The aim here is to find the biaxial strain in the (100) plane that gives RuSn2 (I4/mcm) an in-plane stress of -2.2 GPa, within 0.4 GPa. All runs use HSE06, in the unnamed code. The available runs are limited to -1.6, -0.8, +0.8 and +1.6 %.

The search starts at +1.6 %. This gives 4.0 GPa.

The result so far is too high. Since more stretching needs more tensile stress, the next setting is +0.8 %. It gives 2.1 GPa.

A linear estimate from the last two runs puts the target near -1.01 %. The closest available setting is -0.8 %, which gives -2.2 GPa.

This is within the tolerance. The search ends here.